## Search for a target ionisation energy among films with (100) faces that contain oxygen

For 11 films with (100) faces that contain oxygen, the question is which one reaches an ionisation energy of 5.16 eV within 0.20 eV. One candidate after another is calculated with PBE, using GPAW. Known from earlier calculations, the mean nearest-neighbour distance of the candidates is as follows.

\begin{tabular}{lrrr}
\hline
candidate & crystal structure & film & mean nearest-neighbour distance (Å) \\
\hline
ZnSO4(100) & I-4 & 10.0 Å & 1.565 \\
Na2HgO2(100) & I4/mmm & 6.9 Å & 2.073 \\
SiO2(100) & rutile & 6.4 Å & 1.746 \\
CsNa2BO3(100) & Pmmn & 11.7 Å & 1.876 \\
YNbO4(100) & P2\_1 & 10.4 Å & 1.989 \\
SiGeN2O(100) & P2\_1 & 14.5 Å & 1.705 \\
Al2O3(100) & C2/m & 17.4 Å & 1.808 \\
Zr3Ti2O10(100) & – & 9 Å, Ti at the surface & 1.973 \\
ZrHfO4(100) & I-4m2 & 8.0 Å & 2.004 \\
Si3Se2O4(100) & – & 8 Å, Se at the surface & 1.769 \\
ZrO2(100) & – & 9 Å, Zr at the surface & 2.059 \\
\hline
\end{tabular}

Guided by earlier results for films with (100) faces that contain oxygen, in which a larger mean nearest-neighbour distance mostly came with a lower ionisation energy, the search picks its candidates accordingly.

As a starting point, ZrHfO4(100) is calculated, giving an ionisation energy of 6.71 eV.

Because the last result is too high, Na2HgO2(100) is chosen next for its larger mean nearest-neighbour distance, 2.073 Å. It yields 3.19 eV.

According to a linear estimate from the last two results, the target corresponds to a mean nearest-neighbour distance of about 2.034 Å. The nearest remaining candidate is ZrO2(100), at 2.059 Å, which yields 5.06 eV.

With this value inside the tolerance, the search is complete after three runs.